At what strain along [010] under uniaxial stress does ZrPtS4 (P2/m) have a minimum direct gap of 0.68 eV, within 0.01 eV? Calculations with PBE in PySCF answer this. Structural relaxation preceded these calculations and was done with PBE+D3(BJ). Calculations are available only at the following settings: -4.5, -3, -1.5 and 0 %.

Starting at −1.5 % yields 0.81 eV.

The result exceeds the target. To find the direction, a second run follows at −3 % and yields 0.75 eV.

Drawing a straight line through the two latest results puts the target near −4.7 %. At −4.5 %, the nearest setting, the result is 0.68 eV.

Here the result is close enough to 0.68 eV to fall within the tolerance, which ends the search.